## Which strain along [001] under uniaxial stress gives the volume per atom we want for SnS2 (I-42d)

This search looks for the strain along [001] under uniaxial stress at which the volume per atom of SnS2 (I-42d) hits 29.91 Å³ to within 0.01 Å³, using MACE-MPA-0 as implemented in MACE 0.3.16. Runs are possible only at -2.4, -1.6, -0.8 and 0 %.

A first calculation at 0 % yields 29.74 Å³. With the first run at an end of the range and its value too low, there is just one side left to search. Next in line is -1.6 %, giving 29.91 Å³. That is close enough to 29.91 Å³ to count, so the search ends after two runs.